### Selection of films with (11-20) faces that contain sulfur by electron affinity

The question was which of 14 films with (11-20) faces that contain sulfur had an electron affinity of 3.22 eV, within 0.04 eV. The electron affinity was calculated for one candidate at a time with PBEsol in GPAW.

Values of band gap from earlier calculations were available for all candidates and are given below.

| candidate | crystal structure | film | band gap (eV) |
|---|---|---|---|
| MgZnHgS3(11-20) | P3m1 | 6.0 Å | 1.98 |
| Ga2CS(11-20) | R3m | 10.5 Å | 0.99 |
| CdHgTeS(11-20) | P3m1 | 6.6 Å | 1.38 |
| LuCuS2(11-20) | P3m1 | 5.7 Å | 1.23 |
| LiScS2(11-20) | P-6m2 | 17.4 Å | 1.13 |
| NaInS2(11-20) | R-3m | 7.6 Å | 2.27 |
| MgZnSeS(11-20) | P3m1 | 4.0 Å | 3.25 |
| ZnHgSeS(11-20) | P3m1 | 4.0 Å | 2.13 |
| CdHg2S3(11-20) | P3m1 | 8.3 Å | 1.00 |
| GeSnTeS(11-20) | R3m | 4.2 Å | 1.00 |
| MgS2(11-20) | R-3m | 3.9 Å | 1.69 |
| MnCdSeS(11-20) | R3m | 3.8 Å | 0.37 |
| ZnHgS2(11-20) | – | 8 Å, S at the surface | 1.42 |
| MgCdSeS(11-20) | – | 8 Å, Se at the surface | 2.04 |

Among films with (11-20) faces that contain sulfur, a larger band gap had mostly gone with a smaller electron affinity in earlier results. The choice was guided by this. CdHg2S3(11-20) was calculated first. Its electron affinity was 4.69 eV. The value lay above the target, so MgZnSeS(11-20), with a larger band gap (3.25 eV), followed. It gave 3.20 eV. The search ended here, since this was the crystal that had been sought.